# Which share of Ca replaced by Y gives CaO2 (C2/c) the wanted lattice parameter a

To find the share of Ca replaced by Y at which the lattice parameter a of CaO2 (C2/c) is 7.18 Å, within 0.01 Å, I ran a series of calculations with r2SCAN in the unnamed plane-wave code. Bear in mind that the calculations can be set up at 0, 5.56, 12.5 and 25 % and at no other settings.

My starting point was 25 %, and the result there was 7.38 Å. With the first run at the very end of the range and its value too high, there was just one direction left to go. 5.56 % came next and gave 7.14 Å. I then tried 12.5 %, between 5.56 % and 25 %, since the target lies between the results at those two settings. The result was 7.18 Å. Since this lies within the tolerance, the search was complete after three runs.

Below is the full list of those runs, kept in the order in which they were made.

| share replaced (%) | a (Å) |
|---|---|
| 25 | 7.38 |
| 5.56 | 7.14 |
| 12.5 | 7.18 |